The question addressed here is at which share of Os replaced by Fe the lattice parameter c of In3Os (P4_2/mnm) reaches 7.207 Å, within 0.009 Å. It is answered by PBEsol calculations in GPAW. Within the present scheme, calculations are possible exclusively at 0, 25, 50 and 100 %.

The initial run is made at 25 % and yields 7.242 Å. As the result is too high and its dependence on the setting is not yet known, a second run follows at 100 %, which yields 7.094 Å. A linear estimate from the last two runs gives about 43 %. Since 50 % is the nearest available setting, it is used next, yielding 7.207 Å. With this result inside the tolerance, the search ends.